**TaN (P-62m): adjusting biaxial strain in the (0001) plane to reach a wanted volume per atom**

For TaN (P-62m), we look for the biaxial strain in the (0001) plane that brings the volume per atom to 10.71 Å³, allowing a tolerance of 0.02 Å³. Each run is a calculation with LDA in SIESTA. We should keep in mind that runs can only be made at the following settings: -3, -2, -1 and 0 %.

The first run, at 0 %, gives 11.02 Å³. The value so far is too high. Since stretching a crystal usually gives it more volume, the next setting should lie on the side this indicates, and so we take -2 %, which gives 10.70 Å³. The run at -2 % gives 10.70 Å³, close enough to 10.71 Å³, and the search ends after two runs.